**Setting the lattice parameter a of Ti2AlN (P6_3/mmc) by adjusting the share of Ti replaced by Pb**

At which share of Ti replaced by Pb does the lattice parameter a of Ti2AlN (P6_3/mmc) come to 3.019 Å, within 0.004 Å? This is determined here with MACE-MPA-0 calculations carried out in MACE. For this question, the available settings are 0, 2.78, 6.25 and 25 %. Runs at any setting in between cannot be made.

The initial run is made at 2.78 % and gives 3.011 Å. This falls short of the target. To learn which way the setting has to go, a second run is made at 6.25 %, giving 3.020 Å. At 6.25 %, the value of 3.020 Å satisfies the target, so the search ends here, having required two runs.